We want the in-plane stress of ScAlGa4In2Se12 (P1) to come to 0.85 GPa, within 0.08 GPa, by changing the biaxial strain in the (010) plane. Calculations with PBEsol in the unnamed code show when it does. Only the settings -1.5, -0.75, +0.75 and +1.5 % are available for runs.

Start with +0.75 %: the result is 0.40 GPa.

Because more stretching needs more tensile stress, a value that is too low points to +1.5 %. That run gives 0.81 GPa. The result is within the tolerance, so no more runs are needed. The search took two runs.